Finding a crystal of the required maximum atomic spin moment among crystals of two elements

This search goes through 12 crystals of two elements one at a time, calculating the maximum atomic spin moment with PBE in FLEUR MaX-R8.1, until one reaches 2.71 μB within 0.09 μB. For each candidate, the density of states near the Fermi level from previous calculations is listed below.

```
candidate  structure  DOS within 0.2 eV of the Fermi level (states/eV per atom)
FeNi2           Cmmm                                                       0.82
Ni3Cu           Cmmm                                                       1.28
Co3Ir           R-3m                                                       1.32
Co3Cu          P-6m2                                                       1.03
CoMo            R-3m                                                       1.24
Mn3Fe5         Im-3m                                                       1.18
CrNi4           I4/m                                                       1.30
Co3Pd2        I4/mmm                                                       1.14
NiCu          P4/nmm                                                       1.09
CoMo          P4/mmm                                                       0.86
Fe2Pd3        I4/mmm                                                       0.97
FeNi        I4_1/amd                                                       1.01
```

Among crystals of two elements, a higher density of states near the Fermi level has mostly gone with a smaller maximum atomic spin moment in earlier results. The search uses this as a guide.

1. A first run on CoMo (P4/mmm) returns a maximum atomic spin moment of 1.84 μB.
2. Too low. Moving to a lower density of states near the Fermi level, we try FeNi2 (0.82 states/eV per atom), which gives 2.78 μB.

That is the one. Two runs in all.